Calculations with PBEsol in VASP 6.6.1 were used to determine the pressure at which the transverse speed of sound of HfCo2Si2 (I4/mmm) reaches 3.633 km/s, within 0.005 km/s. No settings other than 0, 2, 4 and 6 GPa were considered in the calculations.

At 0 GPa, the first run yields 3.559 km/s. A value that was too low was obtained in the first run, which used one of the two extreme settings. The remaining candidates all lay on one side, and 4 GPa was taken next. The result was 3.630 km/s. This value lies within the tolerance, so the search was concluded after two runs.